### Worked exercise: searching crystals of four elements for a given formation energy

Exercise: search 11 crystals of four elements for a formation energy of −1.08 eV/atom. The tolerance is 0.10 eV/atom. We calculate one candidate at a time with r2SCAN in VASP.

The table lists the mean nearest-neighbour distance of each candidate. These values come from earlier calculations.

| candidate | structure | mean nearest-neighbour distance (Å) |
|---|---|---|
| WMoSbP3 | Cm | 2.38 |
| RbHg2AsSe | I-4m2 | 2.78 |
| TaNb5CN5 | P3m1 | 2.18 |
| Al4Ni2PtIr | Pmm2 | 2.50 |
| NaMoO3F | P2_1/m | 1.91 |
| K2TaNbO6 | Amm2 | 2.10 |
| GaTlAg2O4 | P-3m1 | 2.09 |
| Ta2NbW3C5 | P1 | 2.13 |
| ZrHfTi2O8 | P422 | 1.92 |
| ScGa2InN4 | P2/m | 2.16 |
| HfSi2SnO8 | Fmm2 | 1.71 |

Among crystals of four elements, a larger mean nearest-neighbour distance mostly goes with a higher formation energy. This is known from earlier results. It helps us choose the next candidate.

A first calculation for HfSi2SnO8 yields a formation energy of −2.71 eV/atom. The last result lies below the target. We pick K2TaNbO6, since its mean nearest-neighbour distance of 2.10 Å is larger. Its result is −2.89 eV/atom. With K2TaNbO6, the search took a step backwards. The mean nearest-neighbour distance is evidently not the only influence. We keep searching. We are below the target. We therefore move to a larger mean nearest-neighbour distance. The candidate Al4Ni2PtIr has 2.50 Å and gives −0.85 eV/atom. A linear estimate from the last two results suggests a mean nearest-neighbour distance of about 2.45 Å. Among those left, WMoSbP3 is nearest, at 2.38 Å. Its result is −0.24 eV/atom. The result for WMoSbP3 moved away from the target. This goes against the rule of thumb. Clearly the mean nearest-neighbour distance is not all that counts. We continue the search. We are above the target. We therefore move to a smaller mean nearest-neighbour distance. The candidate TaNb5CN5 has 2.18 Å and gives −1.07 eV/atom. The value matches the target within the tolerance. This crystal is the one sought, found after five runs.